Search over biaxial strain in the (010) plane for a set in-plane stress in TiTa (Cmmm)

For TiTa (Cmmm), the question is which biaxial strain in the (010) plane gives an in-plane stress of −1.050 GPa, to within 0.200 GPa. It is answered with r2SCAN calculations in the unnamed code. No settings other than -1, -0.5, +0.5 and +1 % are available for calculation.

The first run, at +0.5 %, gives 0.959 GPa. Current value: too high. As more stretching needs more tensile stress, the search turns to −1 %, which returns −2.008 GPa. A straight line through the last two runs reaches the target at about −0.52 %. The nearest available setting is −0.5 %, which gives −0.980 GPa. This is within the tolerance, so the search ends.